**Candidates from crystals that contain lithium with a target elastic constant C44**

Which of 12 crystals that contain lithium has an elastic constant C44 of 118.7 GPa, within 1.0 GPa? The elastic constant C44 is calculated for one candidate at a time with SevenNet-l3i5 in SevenNet.

The volume per atom of each candidate is known from previous calculations:

```
candidate      structure  volume per atom (Å³)
NaLiSe      half-Heusler                 22.77
LiTlCo2         P6_3/mmc                 14.81
LiDy4Cd2Re          R-3m                 24.59
CaLiAlCu           F-43m                 18.11
Li2NbAsO6            R-3                 10.01
LiTlFe2         P6_3/mmc                 15.09
KLi2AsO4           I-42m                 13.13
LiAlSi            P4/nmm                 17.97
LiAg2AsO4          I-42m                 13.93
LiHfTiBiO6            R3                 12.53
K2LiOs2O6            R-3                 14.12
LiPd           CsCl type                 13.53
```

Trend from earlier results, limited to crystals that contain lithium: larger volume per atom, mostly lower elastic constant C44. Candidates are picked accordingly.

1. Starting with LiAlSi gives an elastic constant C44 of 14.9 GPa.
2. To bring the value up, Li2NbAsO6 is taken next, with a smaller volume per atom of 10.01 Å³. It gives 118.0 GPa.

The target value 118.7 GPa is met by this crystal, and the search stops.